We look among 14 crystals that contain boron for one with a net spin moment per atom of 0.86 μB, within 0.03 μB. The net spin moment per atom is calculated for one candidate at a time, with LDA in VASP 6.6.1. The structures come from an earlier relaxation with PBE.

The density of states near the Fermi level of the candidates, from earlier calculations, is listed below.

```json
[
  {"candidate": "VMnB2S6", "structure": "R-3", "DOS within 0.2 eV of the Fermi level (states/eV per atom)": 0.48},
  {"candidate": "VMnB4", "structure": "Pmmm", "DOS within 0.2 eV of the Fermi level (states/eV per atom)": 0.44},
  {"candidate": "FeCoB2", "structure": "I-4m2", "DOS within 0.2 eV of the Fermi level (states/eV per atom)": 0.61},
  {"candidate": "FeCoB", "structure": "Fmmm", "DOS within 0.2 eV of the Fermi level (states/eV per atom)": 0.99},
  {"candidate": "MnAl2B6", "structure": "R-3m", "DOS within 0.2 eV of the Fermi level (states/eV per atom)": 0.37},
  {"candidate": "FeB", "structure": "Pnma", "DOS within 0.2 eV of the Fermi level (states/eV per atom)": 0.83},
  {"candidate": "FeCoB2", "structure": "Pmc2_1", "DOS within 0.2 eV of the Fermi level (states/eV per atom)": 0.66},
  {"candidate": "FePtB", "structure": "Fmmm", "DOS within 0.2 eV of the Fermi level (states/eV per atom)": 0.76},
  {"candidate": "FeNiB", "structure": "Fmmm", "DOS within 0.2 eV of the Fermi level (states/eV per atom)": 0.97},
  {"candidate": "Mn4AlGaB4", "structure": "C2/m", "DOS within 0.2 eV of the Fermi level (states/eV per atom)": 0.69},
  {"candidate": "VMnB2O6", "structure": "R-3", "DOS within 0.2 eV of the Fermi level (states/eV per atom)": 0.50},
  {"candidate": "Al2FeB6", "structure": "R-3m", "DOS within 0.2 eV of the Fermi level (states/eV per atom)": 0.18},
  {"candidate": "FeBC", "structure": "P6_3mc", "DOS within 0.2 eV of the Fermi level (states/eV per atom)": 0.60},
  {"candidate": "Al2CoB6", "structure": "R-3m", "DOS within 0.2 eV of the Fermi level (states/eV per atom)": 0.45}
]
```

Among crystals that contain boron, those with a higher density of states near the Fermi level mostly have a larger net spin moment per atom, according to earlier results. The search uses this trend.

For FeCoB2 (Pmc2_1), the first candidate, the net spin moment per atom is 0.26 μB.

Since this is too low, a crystal with a higher density of states near the Fermi level is taken next: FeCoB, with a density of states near the Fermi level of 0.99 states/eV per atom, which gives 0.87 μB.

The result is close enough to 0.86 μB, so this is the crystal looked for.